### Finding the pressure at which GaNi2Ru (Heusler) reaches a target lattice parameter a

Here the pressure is varied until the lattice parameter a of GaNi2Ru (Heusler) comes to 5.772 Å, allowing 0.005 Å either way. Each run is a PET-OMat-S calculation in UPET. Of all the settings one might want, only 0, 4, 8 and 12 GPa can actually be computed.

The first calculation is at 12 GPa and yields 5.739 Å.

The value so far is too low. Since pressure usually shortens the lattice parameters, the next setting to try is 4 GPa, which gives 5.805 Å.

Fitting a straight line to the last two runs gives roughly 8.0 GPa. Taking the nearest available setting, 8 GPa, the result is 5.771 Å.

This result is close enough to 5.772 Å, and the search ends after three runs.

Below is a summary of the runs discussed so far, listed in the order they were done.

```
pressure (GPa)  a (Å)
12              5.739
4               5.805
8               5.771
```